## Effect of biaxial strain in the (0001) plane on the minimum direct gap of Ga4InN5 (R-3m)

Target: a minimum direct gap of 0.820 eV for Ga4InN5 (R-3m), within 0.008 eV. Setting varied: biaxial strain in the (0001) plane. Method: PBEsol in the unnamed code. The data set covers -1, -0.5, 0, +0.5 and +1 % and no other settings.

The search begins at 0 %, with a result of 0.902 eV. This is above the target, and the direction is not yet known. The next run is at +1 % and gives 0.817 eV. That is within the tolerance. In total the search took two runs.